## Search over strain along [0001] under uniaxial stress for a target volume per atom of YScAlN3 (P3m1)

Target: volume per atom of YScAlN3 (P3m1) equal to 11.643 Å³, within 0.020 Å³. The strain along [0001] under uniaxial stress needed is found from LAK calculations in VASP 6.6.1. Calculations can be carried out at -2, -1, 0, +1 and +2 % and at no other settings.

Run 1, at +1 %: 11.708 Å³. The value so far is too high. Since stretching a crystal usually gives it more volume, the next setting was taken on the side this indicates: -1 %, which gave 11.558 Å³. The linear estimate is about +0.1 %. Nearest setting: 0 %. Result: 11.632 Å³. This falls within the tolerance, so no further settings were tried.